# Finding the biaxial strain in the (100) plane at which AlGaCo2 (P4/mmm) reaches a target mean nearest-neighbour distance

For AlGaCo2 (P4/mmm), we look for the biaxial strain in the (100) plane that brings the mean nearest-neighbour distance to 2.486 Å, allowing a deviation of 0.001 Å, and we do so by running PBE calculations in GPAW 26.7.0. In answering this, we are restricted to the settings at which a run can be made, namely -0.8, 0, +0.8 and +1.6 %.

The search opens with a run at +0.8 %, which gives 2.493 Å. We know that stretching a crystal usually moves its atoms apart. With the current value too high, this points us toward -0.8 %, and the run there gives 2.483 Å. By a linear estimate from the last two runs, the target should lie at about -0.32 %. The run at 0 %, the nearest setting available, gives 2.487 Å. The result therefore lies close enough to the target of 2.486 Å, and we stop after three runs.